# Pressure required for a specified minimum direct gap in NaNO3 (R-3c)

Objective: find the pressure at which the minimum direct gap of NaNO3 (R-3c) reaches 3.342 eV, within 0.005 eV. Method: PW91 calculations in GPAW. The geometries used here come from an earlier relaxation with PBE. Runs are available only at the following settings: 0, 1.5, 3 and 6 GPa.

Starting at 0 GPa, the calculation gives 3.283 eV.

The extreme setting used first gave a value below the target, so the search continues on one side only, with 3 GPa. The result is 3.342 eV.

This is within tolerance of the target, and the search ends.